The aim is to find the share of Fe replaced by Ni at which FeO (rock salt) has a density of 6.08 g/cm³, to within 0.05 g/cm³. Runs are made with PET-OMat-S in UPET. Only the following settings can be run: 0, 25, 50, 75 and 100 %.

Starting at 0 %, the value comes out as 5.63 g/cm³.

First run: extreme setting, value too low. Only the settings on one side remain, so 25 % comes next. Result: 5.82 g/cm³.

A straight line through the last two runs reaches the target at about 59 %. The nearest available setting is 50 %, which gives 6.06 g/cm³.

With this, the target 6.08 g/cm³ is met within the tolerance. The search is complete.